Tuning the mean nearest-neighbour distance of Cu3Ag3Sn2 (Pm) through the shear strain between [010] and [100]

At which shear strain between [010] and [100] does the mean nearest-neighbour distance of Cu3Ag3Sn2 (Pm) come to 2.7717 Å, within 0.0005 Å? This is answered with calculations using SevenNet-0 in SevenNet. At settings other than 0, +1.5, +3 and +4.5 %, no runs could be done.

A first run at 0 % results in 2.7818 Å. With the first run at the limit of the range and its value too high, only the settings on the far side were left to try. +1.5 % came next and gave 2.7799 Å. The last step went the right way but not far enough, so the next run is at +3 %, further on. It gives 2.7767 Å. The last two runs give a linear estimate of about +5.3 %. The nearest setting to this is +4.5 %, where the result is 2.7718 Å. This is within the tolerance, so the search ended after four runs.

The runs described so far are summarised below in the order in which they were made.

| strain (%) | mean nearest-neighbour distance (Å) |
|---|---|
| 0 | 2.7818 |
| 1.5 | 2.7799 |
| 3 | 2.7767 |
| 4.5 | 2.7718 |